I search for the pressure that gives Al2GaAs2P (P3m1) a volume per atom of 21.2 Å³ (tolerance 0.1 Å³), calculating with PBEsol in Quantum ESPRESSO. The settings available to me are 0, 1.5, 3, 4.5 and 6 GPa, and no others.

Starting point: 0 GPa, giving 22.0 Å³. The last result is too high, and pressure lowers the volume per atom. I therefore chose 3 GPa as the next setting. Result: 21.2 Å³. This is close enough to 21.2 Å³, and the search ends.